## Among crystals of space group P-4m2, a crystal with the wanted minimum optical phonon frequency

The task is to find, among 15 crystals of space group P-4m2, a crystal whose minimum optical phonon frequency lies within 6.0 cm⁻¹ of 37.5 cm⁻¹. Candidates are calculated one after the other with PBEsol in the unnamed plane-wave code. For each candidate, the bulk modulus is already known from earlier calculations and is given below.

```
candidate,bulk modulus (GPa)
GePb4C3,69.9
InAlN2,166.0
Al2W5Mo,262.8
In2Cu2SnSb,72.2
GaInP2,74.7
AlRuN2,227.7
ZrTiCo2As2,172.4
LiAl3As2Se2,51.8
Al2GaInSb4,50.5
Al3CuP2S2,88.6
Al2WMo5,244.1
ZnCuO2,145.2
In2Ag2SnSb,63.9
TiIr2Mo5,286.0
GeSn4C3,101.6
```

Among crystals of space group P-4m2, a higher bulk modulus has mostly gone with a higher minimum optical phonon frequency in earlier results, and the search uses this as a guide.

Starting with LiAl3As2Se2, the calculation gives 60.7 cm⁻¹. This is above the target, and Al2GaInSb4 is chosen next for its lower bulk modulus of 50.5 GPa. It yields 39.9 cm⁻¹. With this, the search has found the crystal it was looking for after two runs.